## Finding a wanted maximum zone-centre phonon frequency without LO shift among crystals that contain lanthanum

The aim is to find which of 12 crystals that contain lanthanum has a maximum zone-centre phonon frequency without LO shift of 731.33 cm⁻¹, within 20.00 cm⁻¹. The maximum zone-centre phonon frequency without LO shift is calculated with SevenNet-l3i5+D3(BJ) in SevenNet, one candidate at a time.

The following table gives the known mean atomic mass of every candidate.

\begin{tabular}{lrr}
\hline
candidate & structure & mean atomic mass (u) \\
\hline
LaLuO3 & P3m1 & 72 \\
LaScAl2O6 & I-42m & 33 \\
LaMg2TaO6 & C2/m & 46 \\
LaLuAl2O6 & P4/mmm & 46 \\
LaBiTe2O & P4/nmm & 124 \\
NaLaSn2O6 & I-42m & 50 \\
NaLaZr2O6 & I-42m & 44 \\
La2TeO2 & I4/mmm & 87 \\
La2ScAlO6 & P4/mmm & 45 \\
CaLaScO4 & I4mm & 41 \\
La2YAlO6 & P4/mmm & 49 \\
Na2La2Si3O10 & I4/mmm & 33 \\
\hline
\end{tabular}

Among crystals that contain lanthanum, a higher mean atomic mass has mostly gone with a lower maximum zone-centre phonon frequency without LO shift in earlier results, and the search makes use of this. The first calculation is made for La2TeO2 and yields 412.00 cm⁻¹. Because the last result is too low, the search moves to a crystal with a lower mean atomic mass, namely CaLaScO4 (41 u). The result is 699.28 cm⁻¹. The result lies below the target, so the search turns to LaScAl2O6, whose mean atomic mass of 33 u is lower. Its calculated value is 739.62 cm⁻¹. That result is within the tolerance, so this is the crystal that was sought.